We search 12 films that contain phosphorus for a work function of 5.26 eV, within 0.06 eV. Candidates are calculated one by one with PBE in VASP. The mean nearest-neighbour distance of every candidate is known from earlier calculations. The table lists them.

```
candidate       crystal structure    film  mean nearest-neighbour distance (Å)
GaAuAsP(11-20)                R3m   3.9 Å                                2.354
ZrHfNiP(010)               P2_1/m   3.6 Å                                2.431
LiNiP(100)                 P4/nmm   7.5 Å                                2.317
GaBP2(100)                  P-4m2   5.3 Å                                2.126
RuMoP(10-10)                P-62m   5.2 Å                                2.385
BaMn2P2(101)               I4/mmm   3.6 Å                                2.430
MnNiP(010)                   Pnma   6.9 Å                                2.262
WP2(100)                     C2/m  14.9 Å                                2.416
GaIn2Sb2P(010)               Imm2   6.7 Å                                2.655
PdP2(100)                    C2/c   8.8 Å                                2.248
Ta2AsP(010)                  Imm2   6.8 Å                                2.524
LaY3P4(100)                I4/mmm   5.8 Å                                2.779
```

Among films that contain phosphorus, those with a larger mean nearest-neighbour distance mostly have a smaller work function, according to earlier results. The search follows this. First comes LiNiP(100), with a result of 4.34 eV. The value is too low. Next comes PdP2(100), whose mean nearest-neighbour distance is smaller, at 2.248 Å. It gives 5.11 eV. That is too low. So we take a crystal with a smaller mean nearest-neighbour distance: GaBP2(100), at 2.126 Å. It gives 5.23 eV. This is the crystal we looked for.